# Searching crystals that contain indium for a wanted mean nearest-neighbour distance

Our aim was to find a candidate among 10 crystals that contain indium with a mean nearest-neighbour distance within 0.030 Å of 2.861 Å. The calculations were done one crystal at a time in Quantum ESPRESSO with PBE. For every candidate the mean atomic mass is already known, and we list it here.

| candidate | mean atomic mass (u) |
|---|---|
| In3Au8Bi (P-6m2) | 177 |
| InAu (P-3m1) | 156 |
| InAg (CsCl type) | 111 |
| ScAl2InN4 (Cmmm) | 34 |
| GaInBiAs (Pmm2) | 117 |
| In3Au5Se4 (C2/m) | 137 |
| Sc2GaInN4 (Cmmm) | 41 |
| Ga6InSb7 (R3m) | 99 |
| LiInNi2F8 (I422) | 33 |
| In4AsP3 (Pm) | 78 |

For crystals that contain indium, a higher mean atomic mass usually goes along with a larger mean nearest-neighbour distance, based on earlier results. This helped us choose the next candidate.

We started with Ga6InSb7, which gives 2.698 Å. The result is too low. GaInBiAs, with a mean atomic mass of 117 u, is a candidate with a higher mean atomic mass, and it gives 2.659 Å. Against our rule of thumb, GaInBiAs ends up further from the target. This shows that the mean atomic mass is not the only thing that counts, so we continued the search. To raise the result, the search moves to a higher mean atomic mass, selecting InAu (156 u). The value obtained is 2.816 Å. Drawing a straight line through the two latest results, we expect the target near a mean atomic mass of 167 u. The closest remaining candidate is In3Au8Bi at 177 u, which gives 2.851 Å. Since this is within the tolerance of the target, we can stop here.